# The pressure at which Cu (fcc) reaches a given Debye temperature

This part of the data set asks at which pressure the Debye temperature of Cu (fcc) reaches 363.3 K, within 1.0 K. The answer comes from calculations with PET-OMAD-S in UPET. The settings covered by the runs are 0, 1.5, 3, 4.5 and 6 GPa. No other settings can be checked with this data.

At 4.5 GPa, the first calculation gives 369.6 K. Too high so far. A second point is needed to find the direction, and the run at 6 GPa gives 375.6 K. Drawing a straight line through the last two results puts the target near 2.9 GPa. The closest setting that can be used is 3 GPa, and it gives 363.5 K. This is within the tolerance, and the search ends after three runs.